Here we search for the pressure that brings the Fermi velocity of CoMo2 (fluorite) to 3.629 ×10⁵ m/s within 0.005 ×10⁵ m/s, using r2SCAN+rVV10 in VASP. Before these calculations, the structures had been relaxed with LDA, which is not the method used for the values here. The available settings are 0, 1.5, 3 and 6 GPa, and no others can be used for a run.

The starting run at 0 GPa comes out at 3.517 ×10⁵ m/s.

With the first run at one end of the range giving too low a value, the search can only continue toward the other end. The next step is 3 GPa, which yields 3.573 ×10⁵ m/s.

Fitting a straight line through the last two results gives about 6.0 GPa. The next run is at 6 GPa, as close as we can get, and it gives 3.627 ×10⁵ m/s.

This matches the target of 3.629 ×10⁵ m/s within the tolerance, so the search stops after three runs.

Here are the runs from this section once more, in the order in which they were done.

| pressure (GPa) | mean Fermi velocity (×10⁵ m/s) |
|---|---|
| 0 | 3.517 |
| 3 | 3.573 |
| 6 | 3.627 |